This search runs through 12 crystals that contain copper, one calculation at a time, until one has a formation energy of −0.6692 eV/atom, within 0.0400 eV/atom. All calculations use PBE+D3(BJ) in ABINIT 10.8.3. To guide the choice, the table below gives the mean atomic mass of each candidate, which is known in advance.

```
candidate    structure  mean atomic mass (u)
GaCuO2        P6_3/mmc                  41.3
CuI               P3m1                  95.2
CuI        zinc blende                  95.2
GaCuO2            P3m1                  41.3
CuAuICl           Pmm2                 105.7
AlCuAsCl           R3m                  50.2
CuBiO2            P4mm                  76.1
CuSnO2            P4mm                  53.6
GaCuO2          Pna2_1                  41.3
CuI           wurtzite                  95.2
InCuAsCl           R3m                  72.2
CuI          rock salt                  95.2
```

For crystals that contain copper, earlier results suggest a useful rule: where the mean atomic mass is higher, the formation energy is mostly higher too. This helps decide which candidate to try.

The first candidate is GaCuO2 (P6_3/mmc), whose formation energy comes out at −1.2929 eV/atom. Too low, so we move to a higher mean atomic mass. The choice is CuBiO2, whose mean atomic mass is 76.1 u, and its result is −0.6718 eV/atom. The target of −0.6692 eV/atom has now been reached closely enough, and this crystal ends the search after two runs.